# Which crystal fits? A target mean nearest-neighbour distance among crystals of four elements

The task is to find a crystal among 8 crystals of four elements whose mean nearest-neighbour distance is 2.606 Å. A deviation of 0.030 Å is allowed. We calculate one candidate after another with PBE in VASP. The mean atomic mass is already known for each candidate. The table lists it.

| candidate | structure | mean atomic mass (u) |
|---|---|---|
| Al2Ga3InN6 | Cm | 38 |
| Al3FeNi3Ag | P4mm | 53 |
| Sc6AlInN8 | Pmmm | 33 |
| CsLiWO4 | F-43m | 55 |
| Na2TaNbAs4 | C2/m | 77 |
| Y3Sc2InN6 | Cm | 46 |
| Zn2Al3InO8 | Cm | 32 |
| AlGa2As2P | I-4m2 | 58 |

Among crystals of four elements, a higher mean atomic mass mostly goes with a larger mean nearest-neighbour distance. This is known from earlier results. It guides the choice of candidates. We start with CsLiWO4. The result is 2.065 Å. The last result is too low. We therefore try Na2TaNbAs4, whose mean atomic mass of 77 u is higher. This gives 2.720 Å. The last result is too high. We therefore try AlGa2As2P, whose mean atomic mass of 58 u is lower. This gives 2.440 Å. Look at the range of mean atomic mass that the search points to. It runs from 58 u to 77 u. This range follows from the results so far and from the rule that guided the search. None of the remaining candidates lies in it. Of all crystals tried in the three runs, Na2TaNbAs4 came nearest, at 2.720 Å. So the search ends without finding the wanted crystal.